### Selecting a crystal with a set Debye temperature from crystals that contain germanium

The search covers 15 crystals that contain germanium and looks for a Debye temperature of 165 K within 20 K. Each candidate is calculated in turn with MACE-MPA-0 in MACE.

The following mean nearest-neighbour distances come from earlier calculations on the candidates.

```json
[
  {"candidate": "GeSn3O8", "structure": "P2/m", "mean nearest-neighbour distance (Å)": 2.01},
  {"candidate": "Ge7Sn2Pb3", "structure": "P3m1", "mean nearest-neighbour distance (Å)": 2.63},
  {"candidate": "ZnCuGe2O6", "structure": "R3", "mean nearest-neighbour distance (Å)": 1.92},
  {"candidate": "WSiGe", "structure": "C2/m", "mean nearest-neighbour distance (Å)": 2.63},
  {"candidate": "Cd2SiGeO6", "structure": "R-3", "mean nearest-neighbour distance (Å)": 1.93},
  {"candidate": "Zn2SiGeP4", "structure": "Pc", "mean nearest-neighbour distance (Å)": 2.31},
  {"candidate": "Na3AgGe2S6", "structure": "P1", "mean nearest-neighbour distance (Å)": 2.39},
  {"candidate": "VPt4Ge", "structure": "P-6m2", "mean nearest-neighbour distance (Å)": 2.58},
  {"candidate": "Cd2GeSnAsP3", "structure": "Pc", "mean nearest-neighbour distance (Å)": 2.46},
  {"candidate": "SiGe2SnO8", "structure": "Pmmm", "mean nearest-neighbour distance (Å)": 1.89},
  {"candidate": "NiPt7Si5Ge3", "structure": "Pm", "mean nearest-neighbour distance (Å)": 2.43},
  {"candidate": "Pt3RuSi3Ge", "structure": "R3", "mean nearest-neighbour distance (Å)": 2.51},
  {"candidate": "Pt2SiGe", "structure": "P2_1/c", "mean nearest-neighbour distance (Å)": 2.47},
  {"candidate": "Zr4NiPt3Ge4", "structure": "R3m", "mean nearest-neighbour distance (Å)": 2.61},
  {"candidate": "MnCoRhGe", "structure": "F-43m", "mean nearest-neighbour distance (Å)": 2.57}
]
```

For crystals that contain germanium, the Debye temperature is mostly lower where the mean nearest-neighbour distance is larger, according to earlier results. The next candidate is chosen on this basis.

The first candidate is VPt4Ge, with a Debye temperature of 188 K.

Next, with a larger mean nearest-neighbour distance: Ge7Sn2Pb3 (2.63 Å), giving 157 K.

This is the crystal being looked for. The search ends after two runs.